This search determines the biaxial strain in the (001) plane that brings the volume per atom of TiNb3Ru4 (P4/mmm) to 15.708 Å³, within 0.004 Å³. Calculations use SevenNet-0 and are performed in SevenNet 0.13.0. Runs are available only at the following settings: -3.6, -2.4, -1.2 and 0 %.

First run: setting 0 %, result 15.800 Å³. The current result is too high. It is known that stretching a crystal usually gives it more volume. Accordingly, −1.2 % is chosen next. Result: 15.750 Å³. From a linear estimate the target lies at about −2.2 %. At −2.4 %, the nearest available setting, the value is 15.720 Å³. The target has not yet been reached in the direction of the last step, so the setting is moved further, to −3.6 %. Result: 15.698 Å³. The search ends without a setting that satisfies the tolerance. Adjacent settings −3.6 % and −2.4 % bracket the target of 15.708 Å³, but both miss it by more than the tolerance. −3.6 % comes closest, with 15.698 Å³. By linear interpolation, the target would be reached at about −3.1 %.